## Search among crystals of space group P3m1 for a given transverse speed of sound

Which of 12 crystals of space group P3m1 has a transverse speed of sound of 4.47 km/s, within 0.10 km/s? Candidates are calculated one at a time with PBE in GPAW.

Earlier calculations give the volume per atom of each candidate:

```
candidate,volume per atom (Å³)
Hg3TeSeS,31.453
MgCdTe2,35.133
Al3As2P,22.663
Zn3TeSeS,24.214
YScGaN3,11.928
Al3SbAs2,25.678
GeSn,29.983
Cd3TeSeS,30.292
SnPb2SeS2,27.278
ZnSiN2,10.787
Zn2HgTeSe2,27.742
SiC2,9.053
```

For crystals of space group P3m1, the transverse speed of sound is mostly lower where the volume per atom is larger, according to earlier results. The next candidate is chosen on this basis.

Run 1: Al3As2P, giving 3.62 km/s.

Too low. A candidate with a smaller volume per atom is next, YScGaN3 (11.928 Å³), which gives 3.94 km/s.

The result lies below the target, so the search moves to a smaller volume per atom. SiC2, at 9.053 Å³, gives 7.84 km/s.

A straight line through the last two results puts the target at a volume per atom of about 11.537 Å³. Of the remaining candidates, ZnSiN2 comes nearest (10.787 Å³) and gives 4.42 km/s.

The crystal therefore meets the target 4.47 km/s, which completes the search.